Finding the biaxial strain in the (001) plane that gives CrP (Pnma) a chosen volume per atom

Suppose we need the volume per atom of CrP (Pnma) to be 11.601 Å³, within 0.020 Å³. We find the biaxial strain in the (001) plane that achieves this by calculating with LDA in CP2K 2026.2 at one setting after another. Only a fixed set of settings is available for the runs, namely -0.75, 0, +0.75 and +1.5 %.

We begin at 0 % and obtain 11.476 Å³. The result so far is too low. Since stretching a crystal usually gives it more volume, the next setting should lie on the side that corrects this, so we ran +0.75 %, which gave 11.593 Å³. This result meets the target within the tolerance, so we stopped the search at this point.